We seek the biaxial strain in the (010) plane for which the density of Ta2WMoC4 (Amm2) equals 12.4 g/cm³ within 0.1 g/cm³. The calculations are done with PET-OMat-S using UPET 0.3.1. Runs were possible only at the settings -3, -1.5, 0, +1.5 and +3 %.

A first calculation at 0 % returns 13.0 g/cm³. The result so far is too high. It is known that stretching a crystal usually lowers its density. The next run therefore uses +3 %. It gives 12.4 g/cm³. With 12.4 g/cm³ at +3 %, the target is met. Two runs were needed in all.